Selecting from crystals of space group Cm by minimum direct gap

Among 12 crystals of space group Cm, we look for a minimum direct gap of 2.9 eV, to within 0.1 eV, running PBE0@PBE in GPAW for one candidate after another. Structures used here were relaxed beforehand with PBEsol. The table below lists the mean atomic mass of each candidate, which is already known.

| candidate | mean atomic mass (u) |
|---|---|
| Al6Sb3AsP2 | 55.3 |
| AlGaInSb3 | 96.1 |
| Ta2BiPSe4O4 | 81.8 |
| AlGaB2N4 | 21.8 |
| Al2InAs2P | 58.3 |
| GaAlN2 | 31.2 |
| Cd4TeS3 | 84.2 |
| Al2InBN4 | 29.5 |
| Al2InN3 | 35.1 |
| Al5GaP6 | 32.5 |
| AlIn3O6 | 46.7 |
| Al3Ga2InSb6 | 88.8 |

The choice is guided by earlier results for crystals of space group Cm: where the mean atomic mass is higher, the minimum direct gap is mostly smaller.

First up: GaAlN2, with a minimum direct gap of 5.0 eV.

Above target, so the search moves to a higher mean atomic mass: Ta2BiPSe4O4 at 81.8 u gives 3.0 eV.

The search ends here, after two runs: this crystal meets the target, 2.9 eV.